Which of the crystals of three elements has the required maximum zone-centre phonon frequency without LO shift

Using Quantum ESPRESSO at the PBE+D3(BJ) level, we looked for a crystal among 12 crystals of three elements whose maximum zone-centre phonon frequency without LO shift is 941.2 cm⁻¹, within 30.0 cm⁻¹, one calculation at a time. Earlier calculations give the bulk modulus of each candidate:

| candidate | bulk modulus (GPa) |
|---|---|
| In2SeS (R3m) | 29 |
| Mg2IBr3 (P3m1) | 19 |
| B2PN (Cm) | 193 |
| AlOF (Pmmn) | 68 |
| BiIO (P4/nmm) | 35 |
| BiClO (P4/nmm) | 59 |
| AlIO (Pmmn) | 47 |
| InAgCl4 (C2/m) | 19 |
| Zn2BrCl3 (P3m1) | 25 |
| BiBrO (P4/nmm) | 39 |
| CdSnBr6 (R3) | 13 |
| GaInSe2 (R3m) | 29 |

Among earlier results for crystals of three elements, those with a higher bulk modulus mostly have a higher maximum zone-centre phonon frequency without LO shift, which guides the choice here. Starting with CdSnBr6, we obtain 206.6 cm⁻¹. That is too low, so next is a crystal with a higher bulk modulus: B2PN, at 193 GPa. It gives 1060.2 cm⁻¹. Above the target, hence a lower bulk modulus: AlOF, with 68 GPa, gives 819.8 cm⁻¹. The search ends without a match. Judging by the results so far and the rule that guided the search, the crystal sought should have a bulk modulus between 68 GPa and 193 GPa, but none of the untried candidates falls within that range. The closest result was that of B2PN, at 1060.2 cm⁻¹.